**Tuning the density of LiPF6 (R-3) by biaxial strain in the (0001) plane**

At what biaxial strain in the (0001) plane would the density of LiPF6 (R-3) reach 2.599 g/cm³, within 0.006 g/cm³? Calculations with PBE in VASP were used to find out. Only a fixed set of settings was available for the simulations: 0, +1, +2 and +3 %.

The initial run was made at +3 % and gave 2.561 g/cm³. With the current value too low, the search drew on a basic fact: stretching a crystal usually lowers its density. Following it, the next run was made at +1 % and gave 2.640 g/cm³.

Drawing a straight line through the two latest results suggested about +2.0 %. The nearest setting, +2 %, gave 2.600 g/cm³. That was close enough to 2.599 g/cm³, and the search ended after three runs.